# A target ionisation energy among films with (110) faces

The goal is to find, among 12 films with (110) faces, a crystal whose ionisation energy is 4.90 eV to within 0.10 eV. The ionisation energy was computed with WC in GPAW 26.7.0, candidate by candidate. For the geometries, I used structures that had already been relaxed with r2SCAN, a different method. Earlier calculations give the following band gap for the candidates:

```json
[
  {"candidate": "ScAsO4(110)", "crystal structure": "I4_1/amd", "film": "9.5 Å", "band gap (eV)": 3.486},
  {"candidate": "Ga3AsN2(110)", "crystal structure": "Cmc2_1", "film": "10.3 Å", "band gap (eV)": 1.190},
  {"candidate": "ZnSnAs2(110)", "crystal structure": "I-42d", "film": "10.3 Å", "band gap (eV)": 0.299},
  {"candidate": "CsTlICl(110)", "crystal structure": "P4mm", "film": "10.3 Å", "band gap (eV)": 2.903},
  {"candidate": "AgInTe2(110)", "crystal structure": "I-42d", "film": "4.5 Å", "band gap (eV)": 1.657},
  {"candidate": "BeSiAs2(110)", "crystal structure": "I-42d", "film": "15.1 Å", "band gap (eV)": 0.383},
  {"candidate": "TiSnS4(110)", "crystal structure": "Imma", "film": "5.0 Å", "band gap (eV)": 0.866},
  {"candidate": "Si(110)", "crystal structure": "Ia-3", "film": "9.3 Å, H-capped", "band gap (eV)": 0.568},
  {"candidate": "TiRuTe(110)", "crystal structure": "half-Heusler", "film": "10.7 Å", "band gap (eV)": 0.257},
  {"candidate": "Al4CO4(110)", "crystal structure": "Cmc2_1", "film": "9.6 Å", "band gap (eV)": 0.206},
  {"candidate": "Ga2InP3(110)", "crystal structure": "Cmc2_1", "film": "3.9 Å", "band gap (eV)": 2.186},
  {"candidate": "TiO2(110)", "crystal structure": "I4_1/amd", "film": "6.7 Å", "band gap (eV)": 2.200}
]
```

Earlier results for films with (110) faces show that a larger band gap mostly goes with a higher ionisation energy, so that's a useful guide for picking the next candidate.

The first candidate is Al4CO4(110), and its ionisation energy comes out at 4.16 eV.

That's too low, so next is a crystal with a larger band gap: TiSnS4(110), at 0.866 eV. It gives 6.05 eV.

Drawing a straight line through the previous two points, the target should be near a band gap of 0.464 eV. The nearest remaining candidate is BeSiAs2(110), at 0.383 eV, which gives 5.16 eV.

The linear estimate from the last two results is a band gap of about 0.242 eV. TiRuTe(110) comes closest among those left, with 0.257 eV, and gives 4.08 eV.

Too low. Moving to a larger band gap, the next candidate is ZnSnAs2(110) (0.299 eV), which gives 4.87 eV.

This one meets the target of 4.90 eV, so the search ends here after five runs.